## Choosing the share of Se replaced by Te that gives Sn2Se3S (P2/m) a wanted lattice parameter b

Here the task is to find which share of Se replaced by Te gives Sn2Se3S (P2/m) a lattice parameter b of 3.7986 Å, within 0.0070 Å, and PBE+D3(BJ) calculations in VASP 6.6.1 do the work. Now, runs can be done at 0, 16.7, 66.7, 83.3 and 100 %, but not at any other setting.

Our opening run at 100 % yields 4.1111 Å. The first run lay at the limit of the available settings, and its value is too high. Of the settings left, 66.7 % is taken next. The result is 3.9214 Å. Since the last step went the right way without reaching the target, 16.7 % is next, and it gives 3.8170 Å. That moved the right way but not far enough, so we go further, to 0 %, and get 3.7991 Å. This lands close enough to 3.7986 Å, so we are done after four runs.